Finding the biaxial strain in the (0001) plane at which the density of Ru3Mo (P6_3/mmc) is 11.55 g/cm³, within 0.03 g/cm³, took several SevenNet-l3i5 calculations in SevenNet, which I describe below. Runs are possible only at -1.5, 0, +1.5 and +3 %, so that is the set of settings to choose from.

The first setting was +1.5 %, with a result of 11.35 g/cm³.

The value so far was too low, and since stretching a crystal usually lowers its density, the next setting had to lie on the side that corrects this. I chose 0 %, which gave 11.53 g/cm³. Since this lies within the tolerance, the search was complete after two runs.